Selection of yttrium-doped crystals that contain oxygen by change in volume per atom

The search seeks, among 12 yttrium-doped crystals that contain oxygen, one with a change in volume per atom of 0.876 % to within 0.200 %, calculating each candidate in turn with MACE-MPA-0 in MACE 0.3.16.

From earlier calculations, the candidates have the following distances to the site's neighbours.

```
candidate,crystal structure,defect,mean distance to neighbours (Å)
Zr3HfO8,P-4m2,"Y-doped, cell of 48 atoms",2.254
SrSiO3,cubic perovskite,"Y-doped, cell of 40 atoms",2.546
ScAl2InO6,R3,"Y-doped, cell of 40 atoms",2.298
LaMg2TaO6,R-3,"Y-doped, cell of 40 atoms",2.320
HfSnO4,Cmmm,"Y-doped, cell of 24 atoms",2.246
ScTaO4,P2/c,"Y-doped, cell of 24 atoms",2.261
ZrO2,Pca2_1,"Y-doped, cell of 24 atoms",2.323
KSrVO4,Pnma,"Y-doped, cell of 28 atoms",2.515
ScSbO4,Cmmm,"Y-doped, cell of 24 atoms",2.231
LuPO4,I4_1/amd,"Y-doped, cell of 36 atoms",2.345
ZrSiO4,I4_1/amd,"Y-doped, cell of 48 atoms",2.338
Zn3CdO4,Pm,"Y-doped, cell of 32 atoms",2.158
```

Candidates are selected according to a trend among yttrium-doped crystals that contain oxygen: earlier results show that a larger distance to the site's neighbours mostly goes with a smaller change in volume per atom. The first candidate, Y-doped HfSnO4, gives a change in volume per atom of 3.231 %. The value is too high. Y-doped LuPO4 is calculated next, because its distance to the site's neighbours of 2.345 Å is larger. The result is 1.001 %. The search ends here, as this crystal fulfils the requirement.